The question is at which biaxial strain in the (001) plane the mean nearest-neighbour distance of Si5GeN8 (Pm) reaches 1.736 Å, within 0.001 Å. It is answered by PET-OMat-S calculations in UPET 0.3.1. Runs may be carried out at -2, -1, 0, +1 and +2 %, and at no other settings.

A starting run at 0 % yields 1.749 Å. It is known that stretching a crystal usually moves its atoms apart. With the current value too high, the search was therefore moved to -1 %, which gave 1.743 Å.

The linear estimate from the last two runs is about -2.2 %. At -2 %, the closest setting available, 1.736 Å is obtained. Since the tolerance is satisfied, the search stops at this point, after three runs.